# Matching a required effective electron mass across crystals that contain zinc

To determine which of 11 crystals that contain zinc has an effective electron mass of 0.25 mₑ (tolerance 0.01 mₑ), successive GLLB-SC calculations were performed in GPAW, one candidate at a time. The crystal structures used in these calculations had previously been relaxed with PBE. Earlier calculations provide the band gap of each candidate. These are collected in the following table.

| candidate | structure | band gap (eV) |
|---|---|---|
| Zn2TeS | P-4m2 | 1.7 |
| Mg3ZnSi4N8 | P1 | 5.7 |
| Zn6Te2Se3S | P3m1 | 0.8 |
| ZnCdHgTe3 | Cm | 0.5 |
| Mg5ZnSe6 | R3 | 4.2 |
| ZnHg2Te3 | C2 | 1.2 |
| ZnCdHgTe3 | Imm2 | 0.5 |
| ZnAl2O4 | spinel | 6.5 |
| Zn3Be3Se2S4 | Cm | 4.5 |
| Zn3Be2Te3Se2 | R3m | 1.4 |
| MgZn5O6 | P3m1 | 2.6 |

The selection relied on a trend seen in earlier results for crystals that contain zinc, in which a larger band gap usually accompanies a larger effective electron mass. The search started with ZnCdHgTe3 (Imm2), yielding 0.04 mₑ. The result lies below the target. The next candidate, Mg5ZnSe6, has a larger band gap (4.2 eV) and gave 0.23 mₑ. A straight line through the last two results places the target at a band gap of about 4.6 eV. Of the remaining candidates, Zn3Be3Se2S4 (4.5 eV) comes closest, and it gave 0.24 mₑ. The calculation for Zn3Be3Se2S4 gave 0.24 mₑ, which satisfies the target of 0.25 mₑ. In total, three runs were required.